The task was to determine at which thickness of a film with (11-20) faces HgCdTe2 (P3m1) has a band gap of 1.02 eV to within 0.05 eV. I answered it with PW91 runs in PySCF 2.15.1. Before these calculations, I relaxed all structures with PBE. Calculations can be carried out at 4.7, 7, 9.4 and 11.7 Å and at no other setting.

The first run, at 9.4 Å, gave 1.27 eV. With the value too high and only one run done, I chose 4.7 Å as a probe. It gave 2.13 eV. Wrong direction. The run at 11.7 Å, on the other side, gave 1.03 eV. The result lies within the tolerance of the target, so no further runs are needed.